**Selecting from crystals that contain aluminium by their minimum direct gaps**

The search concerns 13 crystals that contain aluminium, and the goal is a minimum direct gap of 2.6 eV, within 0.2 eV. With LDA in VASP, the candidates are calculated one at a time.

As a starting point, the volume per atom of each candidate is taken from earlier calculations and shown in the table.

| candidate | volume per atom (Å³) |
|---|---|
| LuScAl2O6 (P-3m1) | 10.5 |
| AlIn2As2P (Cm) | 24.8 |
| ScZnAlO4 (R3m) | 10.5 |
| VAlPb2O6 (Amm2) | 11.2 |
| AlBN2 (P-62m) | 10.6 |
| AlBAs2 (P-4m2) | 17.7 |
| NaAlGe (half-Heusler) | 20.3 |
| LaLuAl2O6 (R32) | 10.1 |
| TaAlO4 (Cmmm) | 10.1 |
| Al3InO6 (R3) | 9.3 |
| ScAl2BiO6 (P4/mmm) | 9.8 |
| Al2GaInN4 (P3m1) | 11.6 |
| Al7AsP6 (R3m) | 20.5 |

Previous results for crystals that contain aluminium indicate that a larger volume per atom mostly comes with a smaller minimum direct gap. Candidates are chosen with this in mind. The first candidate is AlBAs2, whose minimum direct gap comes out at 0.5 eV. This is too low, so a crystal with a smaller volume per atom comes next: ScZnAlO4, with 10.5 Å³. It gives 3.3 eV. Fitting a straight line to the last two results gives about 12.3 Å³ as the volume per atom for the target. With 11.6 Å³, Al2GaInN4 is the nearest candidate left, and it comes out at 1.4 eV. A linear estimate from the two latest results places the target near a volume per atom of 10.9 Å³. Among the remaining candidates, VAlPb2O6 (11.2 Å³) is closest, and its result is 1.1 eV. Here the rule of thumb fails, as the value for VAlPb2O6 has moved away from the target. Other factors besides the volume per atom must play a part, and further candidates are needed. Since the value falls short of the target, the search moves to AlBN2, whose volume per atom of 10.6 Å³ is smaller. Its result is 2.5 eV. With this result inside the tolerance, the search among the crystals stops here.